Finding the pressure that gives Ge4Se3S (Pm) a target minimum direct gap

For Ge4Se3S (Pm), the minimum direct gap should come to 0.788 eV, within 0.010 eV. Calculations with rev-vdW-DF2 in Quantum ESPRESSO determine the pressure needed. Calculations are available only at the following settings: 0, 2, 4 and 6 GPa.

Starting at 2 GPa, the run gives 0.886 eV. The value is above the target, but the direction is not yet known, so we try 6 GPa. This gives 0.708 eV.

The last two runs, joined by a straight line, point to about 4.2 GPa. The run at 4 GPa, the nearest setting, gives 0.792 eV. This lies within the tolerance of the target, so the search ends after three runs.